Finding the share of Ag replaced by Cu that gives CdAg2I4 (I-42m) a chosen density

The question here is at which share of Ag replaced by Cu the density of CdAg2I4 (I-42m) reaches 5.06 g/cm³, within 0.01 g/cm³. We answer it with HSE06 calculations in VASP. The available settings are limited to 0, 25, 50, 75 and 100 %.

The first calculation is done at 75 %. It comes out at 5.12 g/cm³. That is too high, and a single run doesn't tell us which way to go, so a second run is made at 100 %. It gives 5.14 g/cm³. Since the value moved away from the target, we go the other way to 25 %, which gives 5.03 g/cm³. A linear estimate from the last two runs points to about 45 %. The nearest setting we can use is 50 %, and it gives 5.06 g/cm³. That is within the tolerance, so the search ends here.